Dependence of the density of Ba2HfO4 (I4/mmm) on pressure

The pressure at which the density of Ba2HfO4 (I4/mmm) reaches 7.29 g/cm³, within 0.02 g/cm³, is determined from r2SCAN+rVV10 calculations performed with the unnamed code. The accessible settings were limited to -2, -1, 0, 0.7, 1.5, 3, 5 and 7.5 GPa, and no intermediate values were considered.

An initial run at 0 GPa yields 7.42 g/cm³. -1 GPa was tried next, because the value so far was too high and pressure raises the density. It gave 7.36 g/cm³. A straight line through the last two runs reaches the target at about -2.17 GPa. The nearest available setting, -2 GPa, gives 7.30 g/cm³. This result is within the tolerance, so the search was concluded.